In this example we ask which of 16 crystals of space group P4mm that contain aluminium has a maximum zone-centre phonon frequency without LO shift of 351.0 cm⁻¹, within 20.0 cm⁻¹. The maximum zone-centre phonon frequency without LO shift is calculated for one candidate at a time, using PET-MAD-S 1.6 in UPET. The table below lists the mean nearest-neighbour distance of each candidate, as known from earlier calculations.

```
candidate    mean nearest-neighbour distance (Å)
LiZnAl                                      2.73
AlPd2Ir2As                                  2.40
AlPt2Ir2As                                  2.39
TiAlIrRu                                    2.61
AlAg2Ir2As                                  2.49
TiTaAlRu                                    2.69
Ca4AlBi                                     3.21
Sc3Al2InN6                                  2.07
ZnAlGe                                      2.63
Al2CuSn                                     2.72
Ti3Al11W2                                   2.72
Sc2AlInN4                                   2.12
NbAlPtRu                                    2.62
Ti2TaAl10W3                                 2.71
Ti2Al10W3Mo                                 2.69
ScAl2GaN4                                   2.00
```

To choose among the candidates, we can draw on earlier results for crystals of space group P4mm that contain aluminium. In these, crystals with a larger mean nearest-neighbour distance mostly have a lower maximum zone-centre phonon frequency without LO shift. Our starting candidate is AlPt2Ir2As, whose maximum zone-centre phonon frequency without LO shift is found to be 459.0 cm⁻¹. The result lies above the target. We therefore turn to TiAlIrRu, which has a larger mean nearest-neighbour distance of 2.61 Å, and obtain 421.9 cm⁻¹. Since the value is too high, the next candidate should have a larger mean nearest-neighbour distance. We take LiZnAl (2.73 Å) and find 362.2 cm⁻¹. This crystal therefore meets the target of 351.0 cm⁻¹, and the search is complete. It took three runs.